A screen of crystals that contain iron by density of states near the Fermi level

We looked for a crystal among 11 crystals that contain iron whose density of states near the Fermi level is 0.469 states/eV per atom, with a tolerance of 0.030 states/eV per atom. Each candidate was calculated in turn with vdW-DF-C09 in SIESTA 5.4.2. For the crystal structures we relied on a previous relaxation done with PBE.

To guide the search, the table shows the known mean atomic mass of each candidate.

| candidate | mean atomic mass (u) |
|---|---|
| Fe2Co2N (P4/mmm) | 48.7 |
| FeNi5 (P-3m1) | 58.2 |
| Cr2FeSe2S2 (C2/m) | 54.6 |
| FeNi (WC type) | 57.3 |
| FeCo2Ni (P4/mmm) | 58.1 |
| FeNiB2 (I-4m2) | 34.0 |
| FeNiIr2 (P4/mmm) | 124.7 |
| La2Ga4FeNi (Amm2) | 83.9 |
| FeNi (C2/m) | 57.3 |
| FeNiPt2 (P4/mmm) | 126.2 |
| TiFeO3 (R-3) | 30.3 |

To pick candidates, we used a trend from earlier results for crystals that contain iron. There, a higher mean atomic mass mostly comes with a higher density of states near the Fermi level.

For FeNiIr2, our first candidate, we get a density of states near the Fermi level of 1.255 states/eV per atom. Since this is too high, the next candidate should have a lower mean atomic mass. We chose FeNiB2 (34.0 u) and got 0.632 states/eV per atom. The result is too high. TiFeO3, with a mean atomic mass of 30.3 u, is a candidate with a lower mean atomic mass, and it gives 0.451 states/eV per atom. This matches 0.469 states/eV per atom within the tolerance, so the search is over.